Tuning the density of CuSe (P6_3/mmc) by biaxial strain in the (0001) plane

CuSe (P6_3/mmc): vary biaxial strain in the (0001) plane until the density is 5.99 g/cm³ (tolerance 0.01 g/cm³). Calculated with PBEsol using VASP. Runs are available only at 0, +1, +2 and +3 %.

At 0 %: 6.08 g/cm³.

+1 % was chosen next because stretching a crystal usually lowers its density and the value so far is too high. It gives 5.99 g/cm³.

That meets the tolerance. No further runs needed.